Out of 14 crystals that contain arsenic, we want the one with a maximum zone-centre phonon frequency without LO shift of 309.7 cm⁻¹, within 20.0 cm⁻¹. Candidates are calculated in turn with PET-OMat-S, using UPET 0.3.1. Here is the volume per atom of each candidate, as found in earlier calculations.

```
candidate              volume per atom (Å³)
GaIn7Sb2As6 (Pm)                      30.51
In7As5P2 (R3m)                        28.72
Nb2V2Si4As3P (I4mm)                   15.20
AlGa2As3 (R3)                         23.71
BAsPN (P3m1)                          14.29
Ga3In2As5 (C2)                        26.01
Al3In3As5P (P3m1)                     25.92
LiLaVAs2 (Pmmm)                       19.81
LiHgAs (half-Heusler)                 21.78
Ga3As3N8 (Pm)                         12.87
In3Sb2As (Imm2)                       34.08
Al3Sb3As5P (P3m1)                     28.95
Al3AsP2 (P3m1)                        21.73
Fe2Cu2SbAs (P4mm)                     14.89
```

Earlier results for crystals that contain arsenic show that those with a larger volume per atom mostly have a lower maximum zone-centre phonon frequency without LO shift. We use this to choose the next candidate.

1. The first calculation, for BAsPN, gives a maximum zone-centre phonon frequency without LO shift of 646.7 cm⁻¹.
2. Too high, which points to a larger volume per atom. Al3In3As5P, at 25.92 Å³, gives 415.1 cm⁻¹.
3. The linear estimate from the last two results is a volume per atom of about 31.21 Å³. Of those left, GaIn7Sb2As6 is nearest at 30.51 Å³: 221.8 cm⁻¹.
4. A straight line through the last two results puts the target at a volume per atom of about 28.42 Å³. The nearest remaining candidate is In7As5P2, at 28.72 Å³, and it gives 299.0 cm⁻¹.

So this crystal is the one we were looking for.